Target: minimum direct gap of GaN (wurtzite) equal to 1.55 eV, tolerance 0.01 eV. Variable: shear strain between [0001] and [11-20]. Method: WC. Program: FLEUR. Prior to these calculations, all structures were relaxed with PBE. Runs are available only at the following settings: 0, +1.8, +3.6 and +5.4 %.

The first run is made at 0 % and gives 1.64 eV. Run 1 was made at an extreme setting, and its result was too high. The search therefore continues on one side only, with +1.8 %. Result: 1.61 eV. A straight line through the two most recent results crosses the target at approximately +5.4 %. Calculated at +5.4 %: 1.49 eV. From a linear estimate the target lies at about +3.6 %. At +3.6 %, the nearest available setting, the value is 1.55 eV. This value lies within the tolerance around the target of 1.55 eV, so the search stops here.

All runs described above are listed below in order of execution.

\begin{tabular}{lr}
\hline
strain (\%) & minimum direct gap (eV) \\
\hline
0 & 1.64 \\
1.8 & 1.61 \\
5.4 & 1.49 \\
3.6 & 1.55 \\
\hline
\end{tabular}